# A survey of crystals of three elements for a chosen volume per atom

Our goal is a volume per atom of 17.79 Å³, within 0.80 Å³, and the candidates are 15 crystals of three elements. Each is calculated separately with SevenNet-l3i5 using SevenNet 0.13.0. Each candidate's mean atomic mass, known beforehand, appears in the table that follows.

| candidate | structure | mean atomic mass (u) |
|---|---|---|
| GaAl3N4 | P-43m | 25.8 |
| Ti3Mn3Sn2 | P-6m2 | 68.2 |
| Hg2SeS | P6_3mc | 128.1 |
| YAgSb2 | P4/nmm | 110.1 |
| Hg5Te3Se2 | R3m | 154.4 |
| NaCuAs | P6_3/mmc | 53.8 |
| Ba4PtO6 | R-3c | 76.4 |
| TlCuO2 | P6_3/mmc | 75.0 |
| TaV2N3 | P-3m1 | 54.1 |
| Ga4Sb3P | P-43m | 84.4 |
| LiGaO2 | P4/mmm | 27.2 |
| SiGe3O8 | R-3 | 31.2 |
| SrTiO3 | cubic perovskite | 36.7 |
| HfTiO4 | R-3m | 48.4 |
| InBN2 | P3m1 | 38.4 |

The choice of candidates is guided by what earlier results show for crystals of three elements, namely that those with a higher mean atomic mass mostly have a larger volume per atom.

For the first candidate, Ga4Sb3P, the volume per atom is found to be 27.03 Å³. That result is too high, so a crystal with a lower mean atomic mass comes next: InBN2, whose mean atomic mass is 38.4 u. It gives 10.81 Å³. From the last two points, a straight line reaches the target at a mean atomic mass of about 58.2 u. We therefore calculate TaV2N3, whose mean atomic mass of 54.1 u is closest, and obtain 9.41 Å³. With TaV2N3, the value moved away from the target rather than toward it. This shows that the mean atomic mass is not the only factor, and the search goes on. Since the value lies below the target, we turn to a crystal with a higher mean atomic mass, namely Ba4PtO6 with 76.4 u, and obtain 18.25 Å³. This is within the tolerance around the target of 17.79 Å³, so the crystal sought has been found.